### Data on ScAl2InN4 (I-4): biaxial strain in the (001) plane and the resulting maximum zone-centre phonon frequency without LO shift

This section records a search for the biaxial strain in the (001) plane that brings the maximum zone-centre phonon frequency without LO shift of ScAl2InN4 (I-4) to 645 cm⁻¹, with a tolerance of 1 cm⁻¹. All runs use PBE in VASP 6.6.1. Calculations are available only at the following settings: -1, 0, +1 and +2 %.

The search begins at +1 %, which gives 652 cm⁻¹. This is too high, and one run does not show which way to move, so a second run is made at 0 %. It gives 659 cm⁻¹.

A linear estimate based on the last two runs gives about +2.0 %. Taking the nearest available setting, +2 %, the result is 645 cm⁻¹. This value is acceptable, being within the tolerance, and the search concludes with three runs in all.